## Screening crystals of space group P3m1 for a wanted Debye temperature

Using MACE-MPA-0 in MACE, we calculate the Debye temperature of 11 crystals of space group P3m1 one by one until one comes within 20 K of 119 K.

Here is the mean nearest-neighbour distance of each candidate, taken from earlier calculations.

\begin{tabular}{lr}
\hline
candidate & mean nearest-neighbour distance (Å) \\
\hline
TiVMo2N4 & 2.130 \\
AlGaInN3 & 1.955 \\
TiNb2SiC4 & 2.003 \\
Al2GaSbP2 & 2.422 \\
Ti3Al2MoN2 & 2.263 \\
CoNiCu3Pt & 2.528 \\
AlAuSe2 & 2.455 \\
AlIn2Bi3 & 2.861 \\
ZrHfTiN3 & 2.221 \\
NbCrWN3 & 2.110 \\
Zn3TeSeS & 2.455 \\
\hline
\end{tabular}

Earlier results for crystals of space group P3m1 show that those with a larger mean nearest-neighbour distance mostly have a lower Debye temperature. We use that to pick the next candidate.

1. The first candidate, CoNiCu3Pt, gives 344 K.
2. To bring the value down, we choose a crystal with a larger mean nearest-neighbour distance, namely AlIn2Bi3 (2.861 Å). The result is 131 K.

So this crystal matches within the tolerance, and the search stops here.